For BSb (single layer), which biaxial strain in its plane gives a band gap of 0.346 eV, within 0.004 eV? I find out by running LDA calculations in Quantum ESPRESSO. Runs are available at -1, 0, +1 and +2 % and at no other setting.

At 0 %, the first result is 0.291 eV. I am below the target and do not yet know in which direction to go. At +2 % I get 0.346 eV. That is within the tolerance, which ends the search.